# Finding the biaxial strain in the (001) plane that gives FeNi (P4/mmm) a target strain normal to the plane

Using EAM in LAMMPS, the biaxial strain in the (001) plane was adjusted from run to run to bring the strain normal to the plane of FeNi (P4/mmm) to −0.697 %, within 0.100 %. The available settings are limited to -1, -0.5, +0.5 and +1 %.

Run 1 is at −0.5 % and gives 0.699 %. It is known that a crystal that is stretched in a plane usually gets thinner across it. As the value at this point was too high, +0.5 % was chosen next and returned −0.715 %. That lies close enough to −0.697 %, and the search stops after two runs. By interpolation, the value of exactly −0.697 % corresponds to roughly +0.487 %.